The task is to find the strain along a shortest lattice vector under uniaxial stress at which TiBr3 (single layer) has an electron affinity of 4.97 eV, within 0.01 eV. I use r2SCAN calculations in VASP for it. I relaxed the crystal structures beforehand with PBEsol, a different method from the one behind these values. I can run the calculations at -1.5, -0.75, 0, +0.75 and +1.5 % and at no other settings.

The first run, at 0 %, gives 5.04 eV. The value is too high. With only one run I cannot tell the direction, so I try -0.75 % next and get 5.01 eV. From the last two runs, a linear estimate gives about -1.75 %. The nearest available setting is -1.5 %, and there I get 4.98 eV. This meets the target 4.97 eV within the tolerance, so no further runs are needed.